Our question is at what strain along the line at right angles to a shortest lattice vector under uniaxial stress the minimum direct gap of WTe2 (single layer) reaches 1.319 eV, allowing a tolerance of 0.008 eV. To answer it, we run calculations with RPBE in ABINIT. It is important to know that the atomic positions and cell shapes came from an earlier relaxation with PBEsol. Only -1.6, -0.8, 0, +0.8 and +1.6 % are available as settings for the runs, and any answer must be chosen from among them.

To get started, we calculate at 0 % and obtain 1.233 eV. This is too low, but from a single run we cannot yet tell which way to go, so we make a second run at +1.6 %. It gives 1.151 eV. The last two runs define a straight line that crosses the target at around −1.68 %. At −1.6 %, the closest setting to that, the result is 1.317 eV. That result is close enough to the target, 1.319 eV, and the search ends after three runs.